Among 16 crystals that contain tellurium, we looked for one with a density of states near the Fermi level of 0.49 states/eV per atom, within 0.03 states/eV per atom. The density of states near the Fermi level was calculated with LDA in Quantum ESPRESSO, candidate by candidate. We did not relax the structures here. That had been done earlier with PBEsol. Each candidate came with a known mean atomic mass, shown below.

| candidate | mean atomic mass (u) |
|---|---|
| ZnPbTeSe (R3m) | 120 |
| InAuTe2 (P3m1) | 142 |
| P2TeO2 (I4/mmm) | 44 |
| Hg2TeS (R3m) | 140 |
| ZnSnTeSe (R3m) | 98 |
| V2SbTe (P-6m2) | 88 |
| CuTe (rock salt) | 96 |
| Nb2Te3 (C2/m) | 114 |
| NiTe2 (CdI2 type) | 105 |
| Ni3Te2 (P2_1/m) | 86 |
| Ni6SbTe2 (I4mm) | 81 |
| CdPbTe2 (R-3m) | 144 |
| ZnCdTeSe (R3m) | 96 |
| Cd3Te2Se (P-3m1) | 112 |
| Fe2SbTe (P-6m2) | 90 |
| PtTeSe (P3m1) | 134 |

Among crystals that contain tellurium, a higher mean atomic mass had mostly gone with a lower density of states near the Fermi level in earlier results. We used this to choose.

1. The search began with Cd3Te2Se, which gave 0.37 states/eV per atom.
2. Below the target. A crystal with a lower mean atomic mass was needed. We took ZnSnTeSe (98 u), which gave 0.26 states/eV per atom.
3. Against the rule of thumb, ZnSnTeSe took us further from the target. Clearly mean atomic mass was not the only factor. The search continued. Since the value falls short, we try Ni6SbTe2, whose mean atomic mass is lower at 81 u. It gives 0.71 states/eV per atom.
4. This was too high. We picked CuTe, with a higher mean atomic mass of 96 u. The result was 0.50 states/eV per atom.

This was the crystal we were looking for. The search stopped.